### Worked example: which of the crystals of space group P6_3/mmc has the wanted formation energy

Problem: which of 13 crystals of space group P6_3/mmc has a formation energy of -0.480 eV/atom, within 0.080 eV/atom? We calculate the formation energy one candidate at a time, with revPBE in SIESTA 5.4.2.

We already know the volume per atom for every candidate from earlier calculations. They are collected in the following table.

```
candidate,volume per atom (Å³)
InAu2,20.45
ZrN,14.42
YAlO3,12.23
NiPdSi,12.97
AlBiO3,13.62
InAg2,20.69
ScN,13.79
LiCd3,20.15
NiPtSi,13.03
LiAl3,16.55
InNi2,14.76
LiAg3,17.49
InCu2,16.22
```

Among crystals of space group P6_3/mmc, a larger volume per atom mostly goes with a higher formation energy. This is known from earlier results. It helps us choose the next candidate.

A first calculation for LiAl3 yields a formation energy of -0.077 eV/atom. The result exceeds the target. The next candidate should have a smaller volume per atom. We take InNi2, whose volume per atom is 14.76 Å³, and obtain 0.032 eV/atom. The rule of thumb fails for InNi2. Its result lies further from the target. The volume per atom is only a rough guide, and we continue. We are above the target. We therefore move to a smaller volume per atom. The candidate NiPtSi has 13.03 Å³ and gives -0.455 eV/atom. The result agrees with the target -0.480 eV/atom within the tolerance. The search ends with this crystal after three runs.